Target: a mean nearest-neighbour distance of 2.6775 Å (tolerance 0.0400 Å) among 9 crystals that contain tin. I run PBE in VASP on one candidate after another. For all candidates the mean atomic mass is known beforehand, as listed here:

| candidate | structure | mean atomic mass (u) |
|---|---|---|
| Mg3Sn2PbSe6 | C2/m | 82.61 |
| InCuAg4Sn2 | Pm | 105.91 |
| SnPbB12 | P4/mmm | 32.55 |
| SrSnSe3 | Pnma | 88.65 |
| SiGe2SnO8 | P3 | 35.00 |
| Si7Sn | P-4m2 | 39.41 |
| Ru4SiSn3 | R3 | 98.56 |
| SrSnS3 | Pnma | 60.50 |
| ZnSnO3 | Cm | 46.42 |

Earlier results for crystals that contain tin show that those with a higher mean atomic mass mostly have a larger mean nearest-neighbour distance. I use this to choose the next candidate.

First candidate: Mg3Sn2PbSe6. Its mean nearest-neighbour distance comes out as 2.8475 Å.

Above target, so I go to SrSnS3, with a lower mean atomic mass of 60.50 u, and get 2.6674 Å.

It matches 2.6775 Å within the tolerance, so this is the crystal I wanted.